**Share of Ru replaced by Rh required for a target density of Ru (fcc)**

At which share of Ru replaced by Rh does the density of Ru (fcc) reach 12.781 g/cm³, within 0.010 g/cm³? Calculations with PBEsol+D3(BJ)-ATM in the unnamed code answer this. Runs can be performed at 0, 25, 50, 75 and 100 % and at no other setting.

A first run at 0 % yields 12.743 g/cm³. With the first run at an extreme setting giving too low a value, the search can continue on one side only. It continues with 25 %, which gives 12.803 g/cm³. The search ends without a match. Settings 0 % and 25 % are neighbours whose results bracket 12.781 g/cm³, yet both fall outside the tolerance. Closest is 25 %, at 12.803 g/cm³, and a straight line between the two results meets the target near 16 %.